Goal: find the shear strain between [100] and [001] at which BaHI (P4/nmm) has a mean nearest-neighbour distance of 2.864 Å, give or take 0.001 Å. Method: PET-OMAD-S+D3(BJ) in UPET. Calculations were possible at 0, +1.12, +2.25 and +3.38 %, and at no other settings.

Starting at 0 % gives 2.886 Å. First run: an extreme setting, and the value is too high. There is nothing further out in that direction, so the search moves the other way. +2.25 % gives 2.872 Å.

A straight line through the last two runs reaches the target at about +3.5 %. The nearest available setting is +3.38 %, which gives 2.864 Å. That meets the target of 2.864 Å within the tolerance. The search is finished.